### Biaxial strain in the (001) plane as a control on the mean nearest-neighbour distance of Ga5As4P (I-4)

For Ga5As4P (I-4), we search for the biaxial strain in the (001) plane that yields a mean nearest-neighbour distance of 2.409 Å within 0.001 Å, running WC calculations in GPAW. We restrict the runs to -1.5, -0.75, 0, +0.75 and +1.5 %, and no intermediate settings are computed.

The search starts at 0 %, where the result is 2.421 Å. The search now has a value that is too high. Because stretching a crystal usually moves its atoms apart, it turns to −0.75 %, and this run produces 2.415 Å.

Drawing a straight line through the two latest results puts the target near −1.50 %. At −1.5 %, the closest setting on offer, the result is 2.409 Å. This meets the target of 2.409 Å within the tolerance, so no further runs are needed.

All of these runs appear in the following table, in the order in which they were carried out.

| strain (%) | mean nearest-neighbour distance (Å) |
|---|---|
| 0 | 2.421 |
| −0.75 | 2.415 |
| −1.5 | 2.409 |